Among 11 crystals of four elements, one with a maximum zone-centre phonon frequency without LO shift of 709 cm⁻¹, within 20 cm⁻¹, is sought. Candidates are calculated one at a time with SevenNet-0 in SevenNet.

The candidates, with their known mean atomic mass:

| candidate | structure | mean atomic mass (u) |
|---|---|---|
| La2LuAlO6 | Pm | 58 |
| LuYGa2O6 | P4/mmm | 50 |
| HfTiSO | P3m1 | 69 |
| InBPN | P3m1 | 43 |
| AlGa3As2P2 | Cm | 56 |
| Ca2LiRuO6 | I4/m | 28 |
| CoNiPd4Sn2 | Pmmm | 98 |
| Y6ScInN8 | C2/m | 50 |
| TiTaVN3 | P-6 | 54 |
| ScAl2GaO6 | Pm | 26 |
| HfTi3NbN5 | R3m | 49 |

Among crystals of four elements, those with a higher mean atomic mass have mostly had a lower maximum zone-centre phonon frequency without LO shift in earlier results, and the choice of candidates follows this. For ScAl2GaO6, the first candidate, the maximum zone-centre phonon frequency without LO shift is 814 cm⁻¹. The result is too high, so InBPN follows, with a higher mean atomic mass of 43 u. It yields 780 cm⁻¹. Since the value is too high, the search moves to a higher mean atomic mass: LuYGa2O6 (50 u), giving 781 cm⁻¹. LuYGa2O6 moved the result away from the target, so the mean atomic mass is not the only factor. The search continues. Since the value is too high, the search moves to a higher mean atomic mass: La2LuAlO6 (58 u), giving 703 cm⁻¹. The value falls inside the tolerance, so the search stops with this crystal.